For Si5Ge3 (Pm), we vary the strain along [100] under uniaxial stress and calculate the mean nearest-neighbour distance with PET-OMat-S in UPET 0.3.1 until it meets 2.3823 Å, within 0.0009 Å. Only the settings -2.4, -1.6, -0.8 and 0 % are available for runs.

The search begins at 0 %, with a result of 2.3946 Å. Because stretching a crystal usually moves its atoms apart, a result that is too high points to −0.8 % as the next setting. That run gives 2.3892 Å. The last two runs, joined by a straight line, point to roughly −1.82 %. At −1.6 %, the nearest available setting, the result is 2.3827 Å. That is within the tolerance, which ends the search after three runs.

For reference, the following table lists the runs described above in chronological order.

```
strain (%)  mean nearest-neighbour distance (Å)
0                                        2.3946
−0.8                                     2.3892
−1.6                                     2.3827
```